Screening films that contain europium by surface energy

Among 10 films that contain europium, one with a surface energy of 0.44 J/m² is sought, within 0.02 J/m². The candidates are calculated one by one with MACE-MPA-0 in MACE.

The table below lists the mean nearest-neighbour distance of each candidate. These values come from earlier calculations.

| candidate | crystal structure | film | mean nearest-neighbour distance (Å) |
|---|---|---|---|
| EuAl4(100) | I4/mmm | 4.3 Å | 2.78 |
| EuS(001) | rock salt | 8.8 Å | 2.91 |
| EuGe2(11-20) | P6/mmm | 11.0 Å | 2.77 |
| EuGdO2(11-20) | R3m | 7.7 Å | 2.22 |
| EuPd2Si2(100) | I4/mmm | 4.2 Å | 2.55 |
| KEuAl2Au2(010) | Cm | 7.3 Å | 2.81 |
| CaEu(11-20) | WC type | 9.7 Å | 3.91 |
| EuAl2GaAs(11-20) | P3m1 | 4.2 Å | 2.67 |
| EuMg(110) | CsCl type | 11.3 Å | 3.46 |
| EuZn2P2(11-20) | P-3m1 | 6.0 Å | 2.53 |

For films that contain europium, earlier data link mean nearest-neighbour distance and surface energy in opposite directions. A larger mean nearest-neighbour distance mostly comes with a lower surface energy. The search follows this link.

For EuPd2Si2(100), the first candidate, the surface energy is 1.05 J/m². The value is too high. The next crystal, CaEu(11-20), has a larger mean nearest-neighbour distance of 3.91 Å. The result is 0.43 J/m². This crystal is the one that was searched for.